**Finding the biaxial strain in the (001) plane that gives AlB2N3 (I-4m2) the volume per atom I want**

The question is at which biaxial strain in the (001) plane the volume per atom of AlB2N3 (I-4m2) reaches 7.17 Å³, within 0.01 Å³, and MACE-MPA-0+D3(BJ) calculations in MACE are used to find it. Only -1.6, -0.8, 0, +0.8 and +1.6 % are available as settings for the runs.

The first run, at 0 %, gives 7.24 Å³. Because stretching a crystal usually gives it more volume, a result that is too high points toward -1.6 %. Running that setting gives 7.10 Å³. Following a linear estimate based on the last two runs, the target lies near -0.80 %. The nearest available choice, -0.8 %, gives 7.17 Å³. That meets the target within the tolerance, so we can stop here.

The table below lists every run from the steps above, in the order they were carried out.

<table>
<tr><th>strain (%)</th><th>volume per atom (Å³)</th></tr>
<tr><td>0</td><td>7.24</td></tr>
<tr><td>-1.6</td><td>7.10</td></tr>
<tr><td>-0.8</td><td>7.17</td></tr>
</table>